Goal: find the strain along [0001] under uniaxial stress at which CoNiTe2 (P-3m1) has a mean nearest-neighbour distance of 2.605 Å, within 0.001 Å. We use PBE calculations in VASP 6.6.1. The data set covers -2, -1, 0, +1 and +2 % and no other settings.

First run: at 0 %, 2.625 Å. Because stretching a crystal usually moves its atoms apart, a value that is too high calls for a move to −2 %. The run with −2 % gives 2.605 Å. That is within the tolerance. In total the search took two runs.